**GaIn3Sb3As (Pmm2): adjusting strain along [010] under uniaxial stress to reach a set mean nearest-neighbour distance**

The mean nearest-neighbour distance of GaIn3Sb3As (Pmm2) should come to 2.713 Å, within 0.001 Å. The strain along [010] under uniaxial stress that achieves this is sought with PBEsol in VASP. Runs are possible only at -0.8, 0, +0.8 and +1.6 %.

A first calculation at 0 % returns 2.707 Å. Current value: too low. It is known that stretching a crystal usually moves its atoms apart. Accordingly, +0.8 % comes next and gives 2.709 Å. The last step went the right way but not far enough. Next comes +1.6 %, further on. It gives 2.713 Å. That is within the tolerance of the target, so the search ends.

All runs described above are listed below in the order they were made.

```
strain (%)  mean nearest-neighbour distance (Å)
0                                         2.707
0.8                                       2.709
1.6                                       2.713
```